# Matching a desired minimum direct gap within a set of crystals of space group I-42d

Among 14 crystals of space group I-42d, I looked for one with a minimum direct gap of 3.75 eV within 0.10 eV, calculating the minimum direct gap with LAK in VASP for one candidate at a time. Before these calculations, I had relaxed all structures with PBE. The candidates and their known mean atomic masses are shown in the table below.

| candidate | mean atomic mass (u) |
|---|---|
| Hf2SiN4 | 63 |
| CdGeP2 | 62 |
| LiBO2 | 12 |
| Si2GeN4 | 26 |
| Ge2SiN4 | 33 |
| MgHfN2 | 58 |
| HfSi2N4 | 42 |
| LiInTe2 | 94 |
| ZrSi2N4 | 29 |
| ZnGeP2 | 50 |
| InAgSe2 | 95 |
| GeSe2 | 77 |
| Si2PbN4 | 46 |
| AgBO2 | 38 |

Among crystals of space group I-42d, a higher mean atomic mass has in earlier calculations mostly gone together with a smaller minimum direct gap, and I relied on this to choose the next candidate.

1. The search opened with MgHfN2, which yielded 3.33 eV.
2. Since the result is below the target, the next candidate was Si2PbN4, with a lower mean atomic mass of 46 u. This gave 1.48 eV.
3. The result for Si2PbN4 moved away from the target, contrary to the rule of thumb, so the mean atomic mass is evidently not all that matters. I continued the search nonetheless. With the result too low, I selected LiBO2, which has a lower mean atomic mass of 12 u. It yielded 8.45 eV.
4. Drawing a straight line through the two most recent points, I expect the target at a mean atomic mass of roughly 35 u. I therefore calculated Ge2SiN4, whose mean atomic mass of 33 u is the closest left, and obtained 3.37 eV.
5. A linear estimate from the last two results places the target near a mean atomic mass of 31 u. The nearest remaining candidate is ZrSi2N4, with 29 u, which gave 3.80 eV.

The crystal thus meets the criterion, and the search was complete after five runs.